GaIn3Se4 (I-42m): setting the mean nearest-neighbour distance by share of In replaced by Al

Goal: find the share of In replaced by Al at which the mean nearest-neighbour distance of GaIn3Se4 (I-42m) reaches 2.6144 Å, within 0.0200 Å. Calculations with r2SCAN in VASP are used to answer this. Only 0, 33.3, 66.7 and 100 % are available as settings for the runs.

Starting point 0 % yields 2.6757 Å.
With the starting run at the edge of the range and its value too high, all remaining candidates lie on one side. Result for 33.3 %: 2.6610 Å.
The value moved toward the target without reaching it. A run further along, at 66.7 %, returns 2.5756 Å.
No setting meets the tolerance. 33.3 % and 66.7 % are neighbours and bracket 2.6144 Å, yet both miss. The nearer one is 66.7 %, with 2.5756 Å. Linear interpolation puts the target at roughly 52 %.